### A search over crystals that contain potassium for a chosen density

Which of 11 crystals that contain potassium has a density of 3.84 g/cm³, give or take 0.10 g/cm³? To answer this, we calculate the density of one candidate after another, using PET-OMat-S+D3(BJ) in UPET 0.3.1. The mean atomic mass of every candidate is known in advance and is given in the following table.

```
candidate  structure  mean atomic mass (u)
K4SnI6          Pbam                  94.2
CsKSn2Cl6     P4/mmm                  62.2
K2SrH2Br2     P4/mmm                  46.8
K8SeS3         Pm-3m                  40.7
CsKGe2Cl6     P4/mmm                  53.0
K2NiCl4       P4/mmm                  39.8
KNbO3            R3m                  36.0
K2TeO3           P-3                  42.3
KNaH2S2           Pm                  21.4
K2SnBr6        Fm-3m                  75.1
K2VAgTe4        Fddd                  93.4
```

For crystals that contain potassium, earlier results suggest that a higher mean atomic mass mostly goes with a higher density. This trend helps us decide which candidate to try next.

As a first candidate we take K2VAgTe4, which gives 4.78 g/cm³. Too high. A crystal with a lower mean atomic mass should bring us closer, so we try K2SnBr6 with 75.1 u, which gives 3.80 g/cm³. The search among the crystals is complete, since this one meets the target of 3.84 g/cm³.